Finding a crystal with a chosen minimum direct gap among crystals that contain oxygen

Using PBE+D4 in CP2K 2026.2, we calculate the minimum direct gap of 11 crystals that contain oxygen one after the other until one of them comes within 0.200 eV of 3.036 eV.

The candidates and their formation energy, as known from earlier calculations, are these:

| candidate | formation energy (eV/atom) |
|---|---|
| CuPH2O2 (C2/m) | −0.701 |
| NaAgO (I4/mmm) | −0.782 |
| LiPH2O2 (C2/m) | −1.386 |
| Zn3CdO4 (Amm2) | −1.304 |
| HgO (Imm2) | −0.215 |
| SiO2 (rutile) | −2.680 |
| KAgO (I4/mmm) | −0.738 |
| KBrO3 (R3m) | −0.589 |
| SrO (P6_3/mmc) | −2.729 |
| BaInIO2 (Cmcm) | −1.944 |
| Cu2BiSbO4 (P2_1/m) | −0.679 |

In crystals that contain oxygen, as earlier results show, the minimum direct gap mostly decreases as the formation energy becomes higher. This served as our guide in the search. Our first candidate, Cu2BiSbO4, gives a minimum direct gap of 0.562 eV. The last result falls short, so we go to BaInIO2, where the formation energy is lower (−1.944 eV/atom). The calculation gives 2.217 eV. A straight-line estimate through the latest two results gives a formation energy of about −2.570 eV/atom. Of the candidates not yet calculated, SiO2 lies nearest, at −2.680 eV/atom, and yields 5.146 eV. It is worth recording how this search ended. The runs completed so far, read alongside the search rule, indicate that the crystal we are looking for should have a formation energy between −2.680 eV/atom and −1.944 eV/atom. None of the remaining candidates lies in that window, so the search closes without a result. Of the crystals computed, BaInIO2 came closest, with 2.217 eV.